Target work function in films that contain germanium

This search looks for a work function of 4.897 eV, within 0.060 eV, among 10 films that contain germanium. Each candidate is calculated in turn, using r2SCAN in the unnamed code.

Below is the mean nearest-neighbour distance for each candidate. These values come from earlier calculations.

```json
[
  {"candidate": "La3ScGe3(11-20)", "crystal structure": "P-6m2", "film": "7.0 Å", "mean nearest-neighbour distance (Å)": 2.844},
  {"candidate": "Th2SiGe(010)", "crystal structure": "Pmc2_1", "film": "11.7 Å", "mean nearest-neighbour distance (Å)": 2.870},
  {"candidate": "NiPd2IrGe2(010)", "crystal structure": "P2_1/m", "film": "3.8 Å", "mean nearest-neighbour distance (Å)": 2.428},
  {"candidate": "MoSiGe(110)", "crystal structure": "I4mm", "film": "6.9 Å", "mean nearest-neighbour distance (Å)": 2.564},
  {"candidate": "PdPtGe2(010)", "crystal structure": "–", "film": "7 Å, Pd at the surface", "mean nearest-neighbour distance (Å)": 2.470},
  {"candidate": "WGe2(101)", "crystal structure": "I4/mmm", "film": "15.3 Å", "mean nearest-neighbour distance (Å)": 2.650},
  {"candidate": "V2CoRuGe2(100)", "crystal structure": "Pmn2_1", "film": "5.7 Å", "mean nearest-neighbour distance (Å)": 2.354},
  {"candidate": "TiGe2(100)", "crystal structure": "Fddd", "film": "11.2 Å", "mean nearest-neighbour distance (Å)": 2.536},
  {"candidate": "TiTaSi2Ge2(100)", "crystal structure": "C2", "film": "10.6 Å", "mean nearest-neighbour distance (Å)": 2.561},
  {"candidate": "NiPtSiGe(010)", "crystal structure": "Pmc2_1", "film": "11.9 Å", "mean nearest-neighbour distance (Å)": 2.347}
]
```

For films that contain germanium, earlier results link the two properties. Those with a larger mean nearest-neighbour distance mostly have a smaller work function. The next candidate is chosen on this basis.

1. The first candidate is PdPtGe2(010). Its work function comes out as 4.702 eV.
2. Too low. We pick a candidate with a smaller mean nearest-neighbour distance, NiPd2IrGe2(010) (2.428 Å). The result is 4.866 eV.

This crystal meets the target of 4.897 eV. The search ends here.